Finding the biaxial strain in the (001) plane at which the minimum direct gap of HfSi2GeO8 (Imm2) is 2.56 eV, within 0.01 eV, took several PBEsol calculations in SIESTA 5.4.2, which I describe below. Runs are possible only at -2, -1, 0, +1 and +2 %, so that is the set of settings to choose from.

The first run, at 0 %, gave 2.51 eV. This was below the target, but with only one run I could not tell which direction to take, so I tried -2 % next and got 2.61 eV.

A linear estimate from the last two runs gives roughly -1.0 %, and since -1 % is the nearest available setting, I ran that and obtained 2.56 eV. Since this lies within the tolerance, the search was complete after three runs.